**Finding the thickness of a film with (11-20) faces that gives IrMo (WC type) a target density of states near the Fermi level**

This workflow looks for the thickness of a film with (11-20) faces that brings the density of states near the Fermi level of IrMo (WC type) to 1.124 states/eV per atom, with a tolerance of 0.005 states/eV per atom. The calculations use PW91 in SIESTA. The calculations start from structures that were relaxed earlier with PBEsol. No run can be made at settings other than 5.5, 6.9, 8.3 and 9.6 Å.

The starting point is 9.6 Å, and the result there is 0.974 states/eV per atom. The first run used the setting at one end of the available range, and its result was too low. Only settings on one side of it remain, so the next run uses 6.9 Å, which gives 1.108 states/eV per atom. This is closer, but the target has not yet been reached. The next run continues in the same direction, at 5.5 Å, and gives 1.121 states/eV per atom. The search is complete after three runs, because this value is within the tolerance.